Here 14 crystals that contain niobium are searched for a band gap of 2.65 eV, within 0.06 eV, with one candidate at a time calculated by G0W0@LDA in ABINIT 10.8.3. Before these calculations, the structures were relaxed with another method, PBEsol. Each candidate's mean atomic mass is known beforehand and appears in the table below.

```
candidate	structure	mean atomic mass (u)
KNbO3	R3m	36.00
LiNbO3	R3m	29.57
KNbO3	Pm	36.00
RbNbO3	Amm2	45.27
NbSbO4	Cmmm	46.44
NaNbO3	Amm2	32.78
LiNbO3	Amm2	29.57
KNbO3	Amm2	36.00
AgNbO3	cubic perovskite	49.75
NaNbO3	R3m	32.78
NbGaO4	Cmmm	37.77
KNbO3	P4mm	36.00
KNbO3	cubic perovskite	36.00
NbInO4	Cmmm	45.29
```

Earlier results for crystals that contain niobium show that those with a higher mean atomic mass mostly have a smaller band gap, which guides the choice among these candidates.

1. Calculated first, NbInO4 gives 3.48 eV.
2. Since the result is too high, the next candidate has a higher mean atomic mass. This is AgNbO3, at 49.75 u, and it gives 2.63 eV.

Since this is within the tolerance of the target value, this crystal is the one that was looked for, found after two runs.